Here we look for a pressure that brings the c-axis product of resistivity and mean free path of LaCu2 (P6/mmm) to 15.36 ×10⁻¹⁶ Ω m². The tolerance is 0.10 ×10⁻¹⁶ Ω m². The runs use r2SCAN in the unnamed plane-wave code. Only a fixed set of settings can be run: 0, 2.5, 5, 7.5 and 10 GPa.

The first try is at 0 GPa, and it gives 15.84 ×10⁻¹⁶ Ω m². The first run sat at one end of the settings, and the value was too high. There is nowhere to go but the other way. So the next run uses 2.5 GPa, which gives 15.32 ×10⁻¹⁶ Ω m². The search ends here, after two runs, since this result meets the target within the tolerance. An interpolation between the runs puts exactly 15.36 ×10⁻¹⁶ Ω m² at roughly 2.31 GPa.